# Effect of biaxial strain in its plane on the band gap of WTeSe (single layer)

Calculations with HSE06@PBE in GPAW were run to find the biaxial strain in its plane that brings the band gap of WTeSe (single layer) to 1.422 eV, within 0.020 eV. Geometries come from an earlier relaxation with PBE. Only the following settings are available for the runs: 0, +1, +2 and +3 %.

At 0 %, the first run gives 1.812 eV. A value that is too high, from a first run at an extreme setting, leaves settings on one side only. Next in line was +1 %, which gave 1.677 eV. A straight line through the last two runs reaches the target at about +2.9 %. The nearest available setting is +3 %, which gives 1.422 eV. That is close enough to 1.422 eV, so the search stops after three runs.